**On the choice of share of Cd replaced by Zn that gives CdO (rock salt) a desired mean nearest-neighbour distance**

This section follows a search for the share of Cd replaced by Zn that gives CdO (rock salt) a mean nearest-neighbour distance of 2.371 Å, within 0.010 Å, the mean nearest-neighbour distance being calculated with optB88-vdW in SIESTA 5.4.2. Only the settings 0, 25, 50, 75 and 100 % are open to calculation, which means that the value in question has to be located within this fixed set.

A first calculation at 75 % yields 2.223 Å. The result falls short of the target. With only one run it is not yet known which way the setting should change, so a second run follows at 50 %, and it yields 2.270 Å. The change was in the right direction but fell short, and a run at 25 %, further along, gives 2.326 Å. Taking the last two results as lying on a straight line gives an estimate of about 5 % for the target. The closest setting available is 0 %, where the calculation gives 2.366 Å. This lies within the tolerance, and the search ends here.

A complete record of the runs, listed in the order of their execution, is given in the table below.

```
share replaced (%),mean nearest-neighbour distance (Å)
75,2.223
50,2.270
25,2.326
0,2.366
```